Exciton binding energy across crystals that contain oxygen

We look for a crystal among 11 crystals that contain oxygen with an exciton binding energy of 1.63 eV. A deviation of up to 0.04 eV is accepted. Each candidate is calculated separately with VASP at the G0W0+BSE level. All calculations start from structures relaxed with HSE06.

We already have energies of the first bright exciton for all candidates from earlier calculations. They are listed below.

```
candidate	first bright exciton (eV)
Na2InH4ClO4 (P4/nmm)	5.271
Zr3TiO8 (I-42m)	4.963
GeSnO4 (I-4)	5.217
LiNbO3 (R3c)	5.189
GeO2 (I-42d)	6.005
KNbO3 (P4mm)	3.348
GeCO4 (I-4)	7.545
Na2InH4BrO4 (P4/nmm)	5.119
BaZrAl2O6 (R32)	4.378
Sc3Ga3WO12 (R3)	4.743
Na4InBH8Cl2O8 (P-4m2)	5.862
```

Earlier results for crystals that contain oxygen show a trend. Those with a higher energy of the first bright exciton mostly have a larger exciton binding energy. We use this to guide the choice.

The first candidate is Sc3Ga3WO12. Its exciton binding energy comes out as 1.02 eV. The value falls short. GeO2 has a higher energy of the first bright exciton, namely 6.005 eV. We calculate it and get 1.21 eV. Too low. We move to a higher energy of the first bright exciton and try GeCO4 (7.545 eV). The result is 1.64 eV. This crystal matches the target within the tolerance. The search is done.